Calculations with PBE in the unnamed plane-wave code were used to find the uniaxial strain along z that brought the energy above the undeformed crystal of AlN (wurtzite) to 2.0 meV/atom, within 0.5 meV/atom. Runs were possible only at -3, -2.4, -1.8, -1.2 and -0.6 %.

The first run, at -0.6 %, gave 0.4 meV/atom.
Result too low. Because the energy rises as the crystal is deformed further, the search moved to -1.2 %, which returned 1.7 meV/atom.
The search ended here, since the result was inside the tolerance. Total: two runs.